## Formation energy among crystals that contain tungsten

This section looks for a formation energy of -0.1143 eV/atom, to within 0.0200 eV/atom, among 10 crystals that contain tungsten. The formation energy of each candidate is computed separately with SevenNet-0 in SevenNet. For all candidates, the mean atomic mass is known in advance:

| candidate | structure | mean atomic mass (u) |
|---|---|---|
| ZrHfW3Mo | R3m | 153 |
| AlW2N3 | P-6m2 | 73 |
| Al3W | I4/mmm | 66 |
| TaW | P2/m | 182 |
| NiPt2W | P4/mmm | 158 |
| Co3Ru3WMo | P-6m2 | 95 |
| W3Mo2Si10 | C2/m | 68 |
| Ta3AgW4 | Pm | 173 |
| Nb2CrWN4 | P-3m1 | 60 |
| HfWN2 | P-3m1 | 98 |

Among crystals that contain tungsten, a higher mean atomic mass has mostly gone with a higher formation energy in earlier results, and the search uses this as a guide.

The first candidate is ZrHfW3Mo, with a formation energy of -0.2747 eV/atom. Being below the target, this calls for a higher mean atomic mass. Ta3AgW4, at 173 u, gives -0.0143 eV/atom. From a straight line through the two latest results, the target corresponds to a mean atomic mass of roughly 165 u. Among the remaining crystals, NiPt2W (158 u) is closest. Its result is -0.2552 eV/atom. For the target of -0.1143 eV/atom, the computed values and the search rule place the required mean atomic mass between 158 u and 173 u. No remaining candidate has mean atomic mass in this range, so the search was stopped after three runs. The nearest value obtained was -0.0143 eV/atom, for Ta3AgW4.